**Finding a crystal among crystals that contain oxygen that has the wanted shear modulus**

Question: which of 11 crystals that contain oxygen reaches a shear modulus of 81.5 GPa, to within 2.0 GPa? Candidates are run one after another with PBE in VASP 6.6.1. The table below lists the volume per atom of each candidate, as found in earlier calculations.

```
candidate         structure  volume per atom (Å³)
Sc2SiGeO7                Cm                 12.32
Li6IClO2             P4/mmm                 13.08
Lu2GaInO6             P-6m2                 13.09
MnSnO4                 Cmmm                 11.07
AlPO4                   I-4                 16.13
In2SiGeO7                Cm                 12.92
Na2NbSbO6             Fm-3m                 12.44
CrFeO3                  R3c                  9.90
Nb2CO                  P3m1                 13.80
ZnO                wurtzite                 12.40
InFeO3     cubic perovskite                 10.95
```

Earlier results for crystals that contain oxygen show that those with a larger volume per atom mostly have a lower shear modulus. This helps decide which candidate to try next. The search begins with AlPO4, at 22.6 GPa. Too low. We move to a smaller volume per atom and try Sc2SiGeO7 (12.32 Å³), which gives 59.6 GPa. A straight line through the last two results puts the target at a volume per atom of about 10.06 Å³. Of the crystals left, CrFeO3 comes nearest (9.90 Å³) and gives 89.8 GPa. A linear estimate from the last two results points to a volume per atom of about 10.57 Å³. The closest remaining candidate is InFeO3, at 10.95 Å³, and it gives 65.1 GPa. We stopped here without finding a suitable crystal. Judging by the data collected and the rule that guided the choices, a volume per atom from 9.90 Å³ to 10.95 Å³ is what's needed. None of the candidates not yet computed sits in that window. The best we got was 89.8 GPa, for CrFeO3.